Among 13 crystals that contain molybdenum, the aim is a formation energy of -0.3735 eV/atom (tolerance 0.0800 eV/atom). Candidates are calculated one by one using PBE in GPAW. Previous calculations provide the following values of mean nearest-neighbour distance for the candidates:

| candidate | structure | mean nearest-neighbour distance (Å) |
|---|---|---|
| TaWMoP3 | R3 | 2.483 |
| IrMo | Pmma | 2.726 |
| NbWMo | Cmcm | 2.743 |
| AgMo3 | Cmmm | 2.714 |
| V2WMo | Heusler | 2.666 |
| MoO2 | P4_2/mnm | 2.011 |
| Ti2NbMoSi8 | C222 | 2.534 |
| Mo4SeS7 | R3m | 2.423 |
| Ba2TiMoO6 | Fm-3m | 2.187 |
| MoSi2C3 | Imm2 | 1.916 |
| Mo2SbS2 | P2_1/m | 2.466 |
| WMo | Cmmm | 2.739 |
| WMo2Si6 | C222 | 2.571 |

Prior data on crystals that contain molybdenum link a larger mean nearest-neighbour distance with a higher formation energy in most cases. This relation directs the search.

The first candidate is NbWMo, with a formation energy of -0.0709 eV/atom. This is too high, so a crystal with a smaller mean nearest-neighbour distance follows: V2WMo, with 2.666 Å. It gives -0.0879 eV/atom. Since the value lies above the target, we choose Ti2NbMoSi8, a crystal with a smaller mean nearest-neighbour distance (2.534 Å). It returns -0.5256 eV/atom. From a straight line through the latest two points, the target corresponds to a mean nearest-neighbour distance of about 2.580 Å. We calculate WMo2Si6 (2.571 Å), the closest match, and obtain -0.3989 eV/atom. No further candidates need to be examined, since this crystal meets the tolerance.